# Which of the crystals that contain zinc has the band gap we are after?

We have 12 crystals that contain zinc and want the one with a band gap of 1.9 eV, allowing 0.1 eV. The band gap is calculated with PBEsol in VASP 6.6.1 for one candidate at a time. We start from the formation energy of each candidate, which earlier calculations provide. The values are collected below.

| candidate | formation energy (eV/atom) |
|---|---|
| MgZnO2 (P-3m1) | -2.103 |
| Li4ZnGaAg2 (R3m) | -0.258 |
| Zn3TlAs2P (P-6m2) | -0.002 |
| ZnSe2 (Pa-3) | -0.337 |
| LiZnPO4 (Pnma) | -2.194 |
| ZrZnO3 (I4/mcm) | -2.274 |
| ZnAl (CsCl type) | 0.125 |
| Zn2Cd2TeSe2S (P31m) | -0.541 |
| Zn2Ag4Si2S5O3 (P1) | -0.859 |
| ZnBe3SeS3 (R3m) | -0.897 |
| TiZnCu2S4 (I-4) | -0.765 |
| KZnAs (half-Heusler) | -0.010 |

Earlier results tell us something useful here: among crystals that contain zinc, the band gap is mostly smaller when the formation energy is higher. The choice of candidates follows this trend. We start with ZnBe3SeS3. Its band gap is 1.4 eV. Since we are below the target, we move to a lower formation energy and try MgZnO2, with a formation energy of -2.103 eV/atom. This gives 1.9 eV. That is close enough to the target of 1.9 eV, so the search ends with this crystal after two runs.